At which pressure does the mean nearest-neighbour distance of W (bcc) reach 2.7562 Å, within 0.0008 Å? Calculations with SevenNet-l3i5 in SevenNet 0.13.0 answer this. The calculations are limited to 0, 2, 4 and 6 GPa.

The run at 0 GPa comes first and gives 2.7618 Å.

The current value is too high. Pressure usually brings the atoms closer together, so 4 GPa is the next choice, and it gives 2.7507 Å.

From a straight line through the last two runs, the estimate is 2.0 GPa. The run at 2 GPa, nearest to it, gives 2.7561 Å.

That meets the target: 2 GPa gives 2.7561 Å, after three runs.